## Selecting from crystals of three elements by longitudinal speed of sound

This search looks for a crystal with a longitudinal speed of sound of 5.8 km/s, within 0.1 km/s, among 12 crystals of three elements. The longitudinal speed of sound is calculated with PET-MAD-S 1.6 in UPET, one candidate at a time.

Earlier calculations give the mean nearest-neighbour distance for every candidate. They are listed below.

```
candidate         mean nearest-neighbour distance (Å)
SrInN (P4_2/mmc)                                2.338
TiWO5 (Pmn2_1)                                  1.798
InBSb2 (P3m1)                                   2.428
VMoC2 (R3m)                                     1.974
VWC (I-4m2)                                     2.007
ZrNb3N4 (R-3m)                                  2.224
Ni2SO (P4/mmm)                                  2.186
CsPbI3 (Cmcm)                                   3.370
LiGaSe2 (I-42d)                                 2.450
TiWN (P4/nmm)                                   2.181
Mg4SnN4 (P-43m)                                 2.081
TaMoC2 (C2/m)                                   2.153
```

The choice of candidates is guided by earlier results for crystals of three elements. In these, the longitudinal speed of sound is mostly lower when the mean nearest-neighbour distance is larger. Candidate one is InBSb2. It yields 3.9 km/s. The value is too low. VWC is calculated next, because its mean nearest-neighbour distance of 2.007 Å is smaller. The result is 5.8 km/s. Its result matches the target of 5.8 km/s within the tolerance. This crystal is the one sought.